To find the crystal among 8 crystals of space group P3_221 whose minimum direct gap is 2.702 eV, within 0.300 eV, the candidates were calculated one by one with VASP 6.6.1 at the HSE06 level. These calculations start from crystal structures which had been relaxed with PBE beforehand. The table below lists the known mean atomic mass of all the candidates.

```
candidate  mean atomic mass (u)
AlNO4                      17.5
AlSbO4                     35.5
AlAsO4                     27.7
AlBiO4                     50.0
Se                         79.0
Te                        127.6
CdSe                       95.7
AlPO4                      20.3
```

Among crystals of space group P3_221, previous results suggest that when the mean atomic mass is higher, the minimum direct gap is mostly smaller, so this relation was used to select candidates.

I started with Te, and its minimum direct gap comes out as 0.625 eV. This is too low, so the next candidate should have a lower mean atomic mass: CdSe, with a mean atomic mass of 95.7 u, which gives 1.065 eV. Since the result is too low, I chose a crystal with a lower mean atomic mass next, namely Se (79.0 u), and it gives 1.924 eV. The value is below the target, so the search moves to a candidate with a lower mean atomic mass. This is AlBiO4, whose mean atomic mass is 50.0 u, and it gives 2.845 eV. Since this result lies within the tolerance, this crystal is the one being looked for, and the search was complete after four runs.